Tuning the density of Na3LiS4 (P-3m1) by biaxial strain in the (0001) plane

I look for the biaxial strain in the (0001) plane that gives Na3LiS4 (P-3m1) a density of 2.13 g/cm³, within 0.01 g/cm³. Method: LDA, run in Quantum ESPRESSO. The available settings are -2.4, -1.2, 0, +1.2 and +2.4 %, and nothing in between.

First run, at 0 %: 2.21 g/cm³.

So far the result is too high. I know that stretching a crystal usually lowers its density. That points to +1.2 %, and there I got 2.17 g/cm³.

Drawing a straight line through the last two results, I expect the target at about +2.4 %. At +2.4 %, the nearest setting, the result is 2.13 g/cm³.

That meets the target of 2.13 g/cm³, and I end the search.